Among 16 crystals of space group C2/m, one with an effective hole mass of 5.18 mₑ, within 0.10 mₑ, is wanted. Calculations with GLLB-SC in GPAW treat one candidate at a time. The crystal structures had been relaxed beforehand with a different method, PBEsol. The minimum direct gap of each candidate has been calculated before. The table that follows reports these results.

\begin{tabular}{lr}
\hline
candidate & minimum direct gap (eV) \\
\hline
Mg5ZnO6 & 6.611 \\
Al3InN4 & 3.355 \\
Zn3Sb2S2Cl8 & 4.631 \\
Ru3OsP8 & 1.494 \\
ScAl3N4 & 4.450 \\
Al2O3 & 8.247 \\
YAl3N4 & 3.628 \\
NaN3 & 6.739 \\
HfSiGe4N8 & 2.140 \\
Si3Ge2SnN8 & 2.855 \\
Al3BN4 & 4.952 \\
Cs2LiGaH4F2 & 5.251 \\
Sc2AlN3 & 2.258 \\
CdSn2PbS4 & 1.274 \\
TiO2 & 5.198 \\
GaAl3N4 & 4.397 \\
\hline
\end{tabular}

For crystals of space group C2/m, previous results link the two properties. A larger minimum direct gap usually comes with a larger effective hole mass. This guides the choice.

The first candidate is CdSn2PbS4. Its effective hole mass comes out as 0.26 mₑ. The result falls short of the target. We therefore turn to Al2O3, whose minimum direct gap of 8.247 eV is larger. Its value is 5.12 mₑ. This lies within the tolerance. This crystal is the one that was sought.